The question was which of 13 crystals that contain tin had an elastic constant C44 of 8.8 GPa, within 2.0 GPa. I calculated the elastic constant C44 for one candidate at a time with MACE-MPA-0+D3(BJ) in MACE. For each candidate, the formation energy from earlier calculations is shown in the table.

\begin{tabular}{lrr}
\hline
candidate & structure & formation energy (eV/atom) \\
\hline
MgZn3Si2Sn2O12 & R3 & -2.1671 \\
Mg2TiSnO6 & R3 & -2.7324 \\
SnCO4 & I-4 & -1.3874 \\
RbKSn2O3 & R-3m & -1.6215 \\
GeSnO3 & R32 & -1.4510 \\
SnS2 & CdI2 type & -0.5531 \\
Hg2GeSnP4 & I-4 & 0.0525 \\
Zn2SiSnO6 & R3 & -2.0132 \\
TiSn3Se5S3 & P3m1 & -0.6231 \\
Zn4SiSnO8 & F-43m & -1.8505 \\
SnSeS & P3m1 & -0.4699 \\
BaCaSn2O6 & P4/mmm & -2.4082 \\
Sc2ZnSnO6 & P-6m2 & -2.5544 \\
\hline
\end{tabular}

I relied on a trend seen in earlier results for crystals that contain tin: a higher formation energy mostly came with a lower elastic constant C44.

1. The search began with GeSnO3, for which I got 31.7 GPa.
2. The result was above the target, so the next candidate needed a higher formation energy. I chose TiSn3Se5S3 (-0.6231 eV/atom), which gave 8.5 GPa.

That matched the target of 8.8 GPa within the tolerance, which made this crystal the answer.